A crystal with a Young's modulus of 115 GPa, within 10 GPa, was searched for among 11 crystals that contain carbon. To this end, the Young's modulus was computed with UPET, using PET-MAD-S 1.6, for one candidate at a time.

Below, the formation energy known from earlier calculations is tabulated for each of the candidates.

```json
[
  {"candidate": "Hf3TiAl2C2", "structure": "P-3m1", "formation energy (eV/atom)": -0.79},
  {"candidate": "HfTaC2", "structure": "Pm", "formation energy (eV/atom)": -0.95},
  {"candidate": "Si4Ge4PbC", "structure": "Cm", "formation energy (eV/atom)": 0.27},
  {"candidate": "BeGeTeC", "structure": "I2_12_12_1", "formation energy (eV/atom)": 0.38},
  {"candidate": "HfNbCN", "structure": "P4/mmm", "formation energy (eV/atom)": -1.28},
  {"candidate": "Nb2CS", "structure": "Imm2", "formation energy (eV/atom)": -0.80},
  {"candidate": "Si3Ge4Pb2C", "structure": "R3m", "formation energy (eV/atom)": 0.49},
  {"candidate": "Nb6C2N", "structure": "P312", "formation energy (eV/atom)": -0.75},
  {"candidate": "Zr3Hf2SiCN3", "structure": "Imm2", "formation energy (eV/atom)": -1.38},
  {"candidate": "ZrNb4C2N3", "structure": "R-3m", "formation energy (eV/atom)": -1.05},
  {"candidate": "Ta4C3N", "structure": "Fmm2", "formation energy (eV/atom)": -0.59}
]
```

For crystals that contain carbon, earlier results indicate that the Young's modulus is mostly lower when the formation energy is higher. This relation was applied in selecting the candidates. For Nb6C2N, the first candidate, the Young's modulus was calculated as 187 GPa. The result lay above the target. Accordingly, a candidate with a higher formation energy was selected, namely Si4Ge4PbC (0.27 eV/atom), which gave 120 GPa. This crystal is therefore the one that was sought, and the search was ended.